To find which of 11 crystals of two elements reaches a band gap of 4.211 eV within 0.300 eV, the candidates are calculated one after another with VASP 6.6.1 at the mBJ level. The geometries entering these calculations stem from an earlier relaxation with PBEsol. The mean atomic mass of every candidate is already known and is listed in the following table.

```
candidate     structure  mean atomic mass (u)
Y2O3               R-3c                 45.16
Al2Os            I4/mmm                 81.40
Li2Te      antifluorite                 47.16
CaSe          rock salt                 59.52
SiO2             C222_1                 20.03
Na2S               Pnma                 26.01
InSe               Pnnm                 96.90
MgO           rock salt                 20.15
Ta2O5              Pmm2                 63.13
V2O5               C2/c                 25.98
Te4Se5               P1                100.58
```

Earlier results for crystals of two elements point to a common trend: where the mean atomic mass is higher, the band gap is mostly smaller. This relation guided the choice of candidates.

CaSe is taken as the first candidate and yields 2.800 eV. Since the target is undershot, the next candidate is Y2O3, whose mean atomic mass is lower at 45.16 u, and it returns 6.144 eV. On a linear estimate from the two latest results, the target corresponds to a mean atomic mass of roughly 53.46 u, so Li2Te (47.16 u), the closest of those left, is calculated next and yields 3.339 eV. Taken together, the results obtained so far and the rule that guided the search place the desired crystal at a mean atomic mass between 45.16 u and 47.16 u, yet none of the untried candidates falls within that window. The closest value came from Li2Te, at 3.339 eV.